We want the formation energy of CdSn2Pb3Te6 (Cmmm) to be -0.38 eV/atom, within 0.01 eV/atom, and vary the share of Te replaced by Se to get there. The calculations use PBEsol in VASP. The available settings are 0, 33.3, 50, 83.3 and 100 %. Runs at other values are not possible.

A first calculation at 83.3 % gives -0.44 eV/atom. The value is below the target. With a single point the direction is not yet known, so we try 100 % next and get -0.48 eV/atom. The linear estimate from the last two runs is about 58 %. The nearest setting that can be used is 50 %. It gives -0.38 eV/atom. This is within the tolerance, so the search stops here.